This entry follows a search among 11 crystals that contain aluminium for an elastic constant C44 of 54.41 GPa, to within 1.00 GPa. Each candidate was calculated in turn with PET-MAD-S 1.6+D3(BJ) in UPET.

The formation energy of each candidate is known from earlier calculations and listed below.

| candidate | formation energy (eV/atom) |
|---|---|
| Al2CS (R3m) | −0.63 |
| ZnAlBS4 (I-4) | −0.98 |
| AlSb (zinc blende) | −0.22 |
| AlInAsP (P3m1) | −0.46 |
| Al5Sb2P3 (R3m) | −0.44 |
| InAlSb2 (P-4m2) | −0.20 |
| LiTiAlPd (F-43m) | −0.58 |
| Al2CS (P3m1) | −0.63 |
| AlGa4P5 (R3m) | −0.56 |
| AlGa2Sb3 (P3m1) | −0.22 |
| Al7GaP8 (R3m) | −0.69 |

Among crystals that contain aluminium, a higher formation energy has mostly gone with a lower elastic constant C44 in earlier results, and the search uses this. The first candidate is AlSb, whose elastic constant C44 comes out at 35.04 GPa. The result lies below the target. We therefore moved to a lower formation energy and tried AlInAsP (−0.46 eV/atom), which gives 27.36 GPa. Here AlInAsP moved the result away from the target, against expectation from the rule of thumb. The formation energy alone does not settle it, and we go on. Since the value is too low, the next candidate should have a lower formation energy. That is Al7GaP8, at −0.69 eV/atom, and it yields 42.65 GPa. The value falls short, which points to a crystal with a lower formation energy. Next is ZnAlBS4 (−0.98 eV/atom), giving 54.37 GPa. This crystal is the one we were looking for, so the search stops here.